### Dependence of the volume per atom of Ag2PdSn (Pm) on strain along [100] under uniaxial stress

We searched for the strain along [100] under uniaxial stress at which the volume per atom of Ag2PdSn (Pm) equals 18.276 Å³ to within 0.008 Å³. All runs used PBE as implemented in VASP. Runs can be performed at -0.8, 0, +0.8 and +1.6 %, and at no other setting.

We started at 0 % and obtained 18.291 Å³. So far the result is too high. It is known that stretching a crystal usually gives it more volume. The search therefore moves to -0.8 %. There the value is 18.251 Å³. No available setting meets the tolerance. The results for -0.8 % and 0 %, two adjacent settings, lie on either side of 18.276 Å³. The better of these is 0 %, giving 18.291 Å³. Interpolating linearly between them, the target would be reached at about -0.30 %.